## Finding the pressure that gives BaSnO3 (cubic perovskite) a chosen minimum direct gap

At which pressure does the minimum direct gap of BaSnO3 (cubic perovskite) reach 1.64 eV, within 0.06 eV? Calculations with PBEsol in Quantum ESPRESSO 7.5 answer this. The possible settings are 0, 5, 10 and 20 GPa. Values between them were not calculated.

The search starts at 0 GPa. This gives 1.28 eV. A result that is too low at an extreme setting leaves settings on one side only. The search therefore continued with 10 GPa. This run gave 1.98 eV. The last two runs define a straight line. It meets the target at about 5.1 GPa. The next run is at 5 GPa, the nearest setting. The result is 1.64 eV. This is close enough to the target. The search took three runs in all.